The aim was to find the pressure that brings the volume per atom of Nb (bcc) to 17.4 Å³, within a tolerance of 0.1 Å³, on the basis of MACE-MPA-0 calculations carried out in MACE 0.3.16. Runs can be carried out only at 0, 3, 6, 9 and 12 GPa, with no intermediate settings.

The first run, at 0 GPa, gives 18.2 Å³. With the current value too high, the choice of the next setting follows from the fact that pressure lowers the volume per atom. Accordingly, 6 GPa is calculated next and yields 17.6 Å³. According to a linear estimate from the last two runs, the target is reached at about 8.0 GPa. At 9 GPa, the closest available setting, we find 17.4 Å³. This agrees with the target of 17.4 Å³ within the tolerance, and the search therefore ends here.